Calculations with r2SCAN, run in VASP, are used to find the thickness of a film with (001) faces at which AgCl (rock salt) has a band gap of 1.513 eV to within 0.010 eV. The choice of setting is confined to 5.4, 10.9, 16.3 and 21.8 Å.

The first run, at 5.4 Å, gives 1.876 eV.

The first run used a setting at one end of the available range, and its value was too high. Only settings on one side therefore remain, and the next is 16.3 Å, which gives 1.508 eV. This is within the tolerance, so the search ends.